## Isotropic strain needed for a given shortest interatomic distance in InBi (P4/nmm)

Target for InBi (P4/nmm): shortest interatomic distance of 3.132 Å, tolerance 0.008 Å. The setting varied is isotropic strain. Calculations use PBE+D3(BJ) in the unnamed plane-wave code. The grid of settings is fixed at -2.69, 0, +2.04 and +2.42 %, so every run has to use one of these.

First run at 0 % gives 3.147 Å. As stretching the lattice lengthens the bonds, a value that is too high calls for a step toward −2.69 %. That run gives 3.109 Å. The target of 3.132 Å is bracketed by the neighbouring settings −2.69 % and 0 %, yet both results miss the tolerance. The nearer one is 0 %, giving 3.147 Å. A straight line between them reaches 3.132 Å at about −1.06 %. No available setting meets the target.